Among 14 crystals that contain cadmium, we look for one with a minimum direct gap of 1.72 eV within 0.10 eV, calculating candidates one at a time with LDA in SIESTA.

Previously calculated volumes per atom of the candidates are given in the table below.

\begin{tabular}{lr}
\hline
candidate & volume per atom (Å³) \\
\hline
MgCdTe2 (Pmc2\_1) & 33.037 \\
CdSnSe2 (R3m) & 31.766 \\
Cd2TeSe (P-4m2) & 30.222 \\
MgCdHgSe3 (P3m1) & 27.180 \\
Mg2CdHg2Te5 (I-4m2) & 33.630 \\
Mg3CdO4 (Pm-3m) & 10.388 \\
Mg2ZnCdS4 (Cm) & 21.891 \\
ZnCd3Se2S2 (Cm) & 24.565 \\
ZnCd3Te4 (Cm) & 32.069 \\
MgCdSn2O4 (Pm) & 15.959 \\
Mg2CdWO6 (Imm2) & 14.471 \\
CdTiO3 (R-3) & 11.430 \\
MgCdSe2 (P-4m2) & 26.666 \\
CdF2 (fluorite) & 12.505 \\
\hline
\end{tabular}

Since earlier results for crystals that contain cadmium show that a larger volume per atom mostly goes with a smaller minimum direct gap, the choice follows this trend.

1. For the first candidate, CdSnSe2, the minimum direct gap is 1.18 eV.
2. A smaller volume per atom should raise the result, so MgCdHgSe3 (27.180 Å³) is calculated next, giving 0.31 eV.
3. The result for MgCdHgSe3 moved away from the target, against the rule of thumb, so the volume per atom is not all that counts. The search continues. Since the result is too low, we turn to a smaller volume per atom and take MgCdSn2O4 (15.959 Å³). It gives 1.15 eV.
4. This is too low, so a crystal with a smaller volume per atom follows: CdTiO3 (11.430 Å³), which gives 3.16 eV.
5. From the last two results, a straight line suggests a volume per atom of about 14.675 Å³. Mg2CdWO6, with 14.471 Å³, is nearest among the rest and gives 1.78 eV.

This result is within tolerance of the target, so this is the crystal sought.